Here is our question. Which of 14 crystals of space group Fm-3m has a formation energy of -1.756 eV/atom, within 0.070 eV/atom? We calculate the formation energy for one candidate at a time, using revPBE in SIESTA. The table below lists the mean atomic mass of every candidate. These values are already known.

```
candidate  mean atomic mass (u)
Ba2NbRuO6                    56
Na2YAuBr6                    81
LaYTi2O6                     42
Ba2HfTiO6                    60
Ba2ZrRuO6                    56
TiSnPb2O6                    68
Na2YAuF6                     45
Ca2HfSnO6                    47
Sr2TiTaO6                    50
Ba2ZrTiO6                    51
Na2YAuI6                    109
Sr2TiSnO6                    44
HfSnPb2O6                    81
Na2YAuCl6                    54
```

We can use earlier results for crystals of space group Fm-3m. In these, a higher mean atomic mass usually comes with a higher formation energy. So the mean atomic mass helps us choose. First we calculate Na2YAuF6. The result is -2.697 eV/atom. This falls short of the target. Next we look for a higher mean atomic mass. We take TiSnPb2O6, whose mean atomic mass is 68 u. It yields -1.772 eV/atom. Here we have found the crystal we were looking for. No more candidates need checking.